The strain along [100] under uniaxial stress is sought at which ZrSi2O6 (C222) has a uniaxial stress of 0.897 GPa, within 0.200 GPa, using calculations with PET-OMAD-S in UPET 0.3.1. No settings other than -2, -1, +1 and +2 % were accessible to the calculations.

At -2 %, the first run yields -1.830 GPa.

Since more stretching needs more tensile stress and the present value is too low, -1 % is the natural next setting. It yields -0.951 GPa.

A linear estimate from the last two runs puts the target near +1.1 %. The closest setting available is +1 %, which gives 0.768 GPa.

The search thus ends after three runs, the target of 0.897 GPa being met within the tolerance.